Screening of films with (11-20) faces for a given electron affinity

Among 10 films with (11-20) faces, one with an electron affinity of 4.342 eV (tolerance 0.100 eV) is sought. Candidates are calculated one by one using PBEsol in Quantum ESPRESSO. The geometries were taken from a previous relaxation with PBE. For each candidate, the band gap from earlier calculations is as follows.

<table>
<tr><th>candidate</th><th>crystal structure</th><th>film</th><th>band gap (eV)</th></tr>
<tr><td>B2SbP(11-20)</td><td>P3m1</td><td>6.9 Å</td><td>0.488</td></tr>
<tr><td>BaSrF4(11-20)</td><td>R-3m</td><td>4.3 Å</td><td>5.817</td></tr>
<tr><td>Al2BAs3(11-20)</td><td>P3m1</td><td>7.7 Å</td><td>0.809</td></tr>
<tr><td>Li2ZnCdP2(11-20)</td><td>R3m</td><td>6.3 Å</td><td>0.857</td></tr>
<tr><td>SnPbTeSe(11-20)</td><td>R3m</td><td>6.7 Å</td><td>0.468</td></tr>
<tr><td>BaSrO2(11-20)</td><td>R-3m</td><td>9.6 Å</td><td>1.514</td></tr>
<tr><td>Cd5Te4Se(11-20)</td><td>R3m</td><td>9.2 Å</td><td>1.271</td></tr>
<tr><td>Pb2SeS(11-20)</td><td>R-3m</td><td>4.3 Å</td><td>1.659</td></tr>
<tr><td>TiSiC2(11-20)</td><td>R3m</td><td>9.6 Å</td><td>0.741</td></tr>
<tr><td>Al2Ga2InAs5(11-20)</td><td>R3m</td><td>8.2 Å</td><td>1.079</td></tr>
</table>

For films with (11-20) faces, earlier results link a larger band gap to a mostly smaller electron affinity. The next candidate is chosen on that basis.

The search begins with Li2ZnCdP2(11-20), for which the result is 3.536 eV. Since the result is below target, B2SbP(11-20) is chosen for its smaller band gap of 0.488 eV. It gives 4.363 eV. That matches the target of 4.342 eV, so this crystal is the one sought. The search is complete after two runs.